## Searching films that contain cobalt for a target maximum atomic spin moment

Among 11 films that contain cobalt, the workflow searches for one with a maximum atomic spin moment of 1.653 μB within 0.070 μB. The maximum atomic spin moment is obtained from LDA calculations in GPAW, one candidate at a time.

Before the search begins, the density of states near the Fermi level of each candidate is taken from earlier calculations and listed in the table that follows.

```
candidate        crystal structure                     film  DOS within 0.2 eV of the Fermi level (states/eV per atom)
Co4Cu(001)                    Immm                   18.2 Å                                                        1.0
CoNi2CuPt2(001)                  –  12 Å, Co at the surface                                                        1.4
CoIrRu(11-20)                 P3m1                    6.6 Å                                                        1.4
CoRu3(10-10)                     –   9 Å, Co at the surface                                                        1.3
FeCoRuSi(110)                F-43m                    4.0 Å                                                        0.9
In2CoNi(110)                P4/mmm                    4.3 Å                                                        1.3
MnCoSi(010)                   Pnma                    7.1 Å                                                        0.8
CoAg(11-20)                WC type                    6.6 Å                                                        1.1
CoPd(10-10)                  P-3m1                    9.1 Å                                                        1.1
MnCo2Si(110)               Heusler                    5.8 Å                                                        0.8
Fe3CoNiPd(010)                Amm2                    3.6 Å                                                        1.2
```

The choice of candidates is guided by earlier results for films that contain cobalt: there, a higher density of states near the Fermi level mostly comes with a smaller maximum atomic spin moment.

Starting with Co4Cu(001), the calculated maximum atomic spin moment is 1.738 μB.

The last result exceeds the target, so CoAg(11-20) is calculated next, with a higher density of states near the Fermi level of 1.1 states/eV per atom. It gives 1.684 μB.

The search is complete after two runs, because this crystal matches the target within the tolerance.